At which pressure does the mean nearest-neighbour distance of Ni3PtSi2Ge2 (Pm) equal 2.3222 Å, within 0.0010 Å? SevenNet-l3i5 calculations in SevenNet are used to answer this. Runs are available at 0, 1.5, 3 and 6 GPa and at no intermediate or further settings.

At 0 GPa, the first calculation gives 2.3462 Å. It is known that pressure usually brings the atoms closer together. With the current value too high, this points to 3 GPa as the next setting. The run gave 2.3334 Å.

From the last two runs, a linear estimate gives roughly 5.6 GPa. The next run is therefore at 6 GPa, the nearest possible setting, and gives 2.3220 Å. This meets the target within the tolerance. The search stops here, with three runs made in total.